**Tuning the density of HgPt2Te3 (P-3m1) through the biaxial strain in the (0001) plane**

This search seeks the biaxial strain in the (0001) plane for which the density of HgPt2Te3 (P-3m1) equals 10.34 g/cm³ within 0.01 g/cm³. All runs are MACE-MPA-0 calculations in MACE. Only the settings -3, -2, -1 and 0 % are available for calculation.

A first calculation at 0 % gives 10.28 g/cm³. The search has so far given a value that is too low. We used the fact that stretching a crystal usually lowers its density to choose the next setting. That setting is -1 %. The result is 10.35 g/cm³. The deviation from 10.34 g/cm³ is within the tolerance. In total, the search took two runs.